The task is to find which of 9 selenium vacancies in crystals that contain sulfur has a defect formation energy of 2.41 eV, to within 0.06 eV. We work through the candidates one by one. The calculations use PET-MAD-S 1.6+D3(BJ) in UPET.

We already have the outward shift of the neighbours for each candidate from earlier calculations. Here they are.

| candidate | crystal structure | defect | mean outward shift of neighbours (Å) |
|---|---|---|---|
| Sn2SeS3 | P3m1 | Se vacancy, cell of 23 atoms | 0.025 |
| Mo3Se2S4 | – | Se vacancy, sheet, cell of 35 atoms | 0.052 |
| SnSeS | P3m1 | Se vacancy (site 1 of 4), cell of 35 atoms | 0.072 |
| WMo3Se6S2 | P3m1 | Se vacancy (site 4 of 6), cell of 35 atoms | 0.085 |
| Sn3Se2S4 | – | Se vacancy, sheet, cell of 26 atoms | 0.085 |
| W3MoSe7S | P3m1 | Se vacancy (site 7 of 7), cell of 35 atoms | -0.020 |
| WMoSe2S2 | P3m1 | Se vacancy (next to 3 W), cell of 23 atoms | 0.018 |
| MoSeS | P-6m2 | Se vacancy, cell of 23 atoms | 0.013 |
| W2Se3S | Pmn2_1 | Se vacancy (site 2 of 3), cell of 23 atoms | -0.086 |

The choice was guided by earlier results for selenium vacancies in crystals that contain sulfur. In that group, those with a larger outward shift of the neighbours mostly have a lower defect formation energy. The search begins with the Se vacancy in MoSeS. Its defect formation energy is 2.80 eV. That value is too high. We move to a larger outward shift of the neighbours and take the Se vacancy in Mo3Se2S4, whose outward shift of the neighbours is 0.052 Å. The result is 2.38 eV. This result is within the tolerance, so the search is over. This is the crystal we wanted.